In this section I look for the strain along [0001] under uniaxial stress that brings the mean nearest-neighbour distance of TiSi2C3 (P3m1) to 1.9032 Å, within 0.0010 Å, with calculations done in Quantum ESPRESSO 7.5 at the PBEsol level. Only the settings -3, -2, -1 and 0 % were available for the runs.

A first run was made at −2 % and gave 1.8951 Å.

It is known that stretching a crystal usually moves its atoms apart. As the current value was too low, this pointed towards −1 %, and that run returned 1.9029 Å. As this falls within the allowed deviation from 1.9032 Å, the search stopped here, having taken two runs in total.